We wish to determine the strain along [1-100] under uniaxial stress that brings the uniaxial stress of Li2TaNbO6 (R-3) to -1.806 GPa, to within 0.400 GPa. The calculations are made in SevenNet with SevenNet-0. The available settings are limited to -2, -1, +1 and +2 %, and the answer must be sought among these.

We begin at -2 % and obtain -3.726 GPa.

The current value is too low. From physics we expect the following: more stretching needs more tensile stress. Following this, we continue with -1 % and obtain -1.819 GPa.

This lies within the tolerance, and we stop the search at this point.